### Finding the biaxial strain in the (0001) plane that gives Sc2GaInSe6 (R3) a chosen minimum direct gap

The goal is a minimum direct gap of 1.62 eV for Sc2GaInSe6 (R3), with a tolerance of 0.01 eV. We vary the biaxial strain in the (0001) plane and calculate each case with HSE06 in VASP. These results rest on structures relaxed with r2SCAN, which is another method than the one used here. The choice is restricted. Runs are possible at 0, +1, +2 and +3 %, and not at values in between.

Our first run is at 0 %. It yields 1.68 eV. The first setting tried was the outermost one available. The value it produced was too high. Only one direction is left open. The next run uses +2 % and returns 1.51 eV. A linear estimate from the last two runs puts the target at about +0.7 %. The closest setting we can use is +1 %, and it gives 1.62 eV. This is within the tolerance of the target, so the search ends after three runs.